Looking among crystals of three elements for one with the wanted minimum direct gap

We want to find, among 10 crystals of three elements, one with a minimum direct gap of 1.8 eV, give or take 0.1 eV. I calculate the minimum direct gap with PBE in VASP for one candidate after the other.

Here is the formation energy of each candidate, as known from earlier calculations:

```
candidate	structure	formation energy (eV/atom)
CsRbAu2	Heusler	-0.2974
AgSbF4	R-3m	-1.8211
HfPbS3	Pnma	-1.1607
MgZn7S8	P3m1	-0.8751
RbAgO	I4/mmm	-0.7993
Na4I3Cl	Pm-3m	-1.4472
MgZn5S6	Cm	-0.8995
Ba2SrO3	P-3m1	-2.5438
Zn2SnO3	Imm2	-1.2230
YAlO3	P3m1	-3.0192
```

For crystals of three elements, earlier results suggest that the formation energy and the minimum direct gap mostly move in opposite directions: a higher formation energy tends to mean a smaller minimum direct gap. I chose the candidates with this in mind.

I started with Na4I3Cl, which gave 3.8 eV. Since the result is above the target, I moved to a higher formation energy and took CsRbAu2 (-0.2974 eV/atom), which gave 1.8 eV. That matches the target of 1.8 eV within the tolerance, so this is the crystal I was looking for. It took two runs to find it.